### Target density of states near the Fermi level for Si2GeC (P6_3mc): search over the thickness of a film with (10-10) faces

The aim is to find the thickness of a film with (10-10) faces at which Si2GeC (P6_3mc) has a density of states near the Fermi level of 0.233 states/eV per atom, to within 0.010 states/eV per atom. Calculations use PBEsol in GPAW. The available settings are 5.9, 8.8, 11.8 and 14.7 Å. No other settings can be run.

The first run, at 11.8 Å, gives 0.265 states/eV per atom. The value is too high, and the direction is not yet known. A run at 5.9 Å gives 0.436 states/eV per atom.

We reverse direction and run at 14.7 Å. The result is 0.227 states/eV per atom. That is close enough to 0.233 states/eV per atom. No further runs are needed.